### The pressure that gives Zn4TeS3 (Cm) a chosen mean nearest-neighbour distance

At which pressure does the mean nearest-neighbour distance of Zn4TeS3 (Cm) come to 2.3824 Å, within 0.0030 Å? Calculations with Stillinger-Weber in LAMMPS answer this. Only the settings 0, 2, 4, 6 and 8 GPa are available for this search.

At 0 GPa, the first calculation gives 2.3986 Å.
So far the result is too high, and pressure usually brings the atoms closer together. The next run therefore uses 4 GPa and yields 2.3638 Å.
A linear estimate from the last two runs puts the target near 1.9 GPa. The run at 2 GPa, the closest setting available, gives 2.3806 Å.
This meets the target of 2.3824 Å within the tolerance, so no further run follows.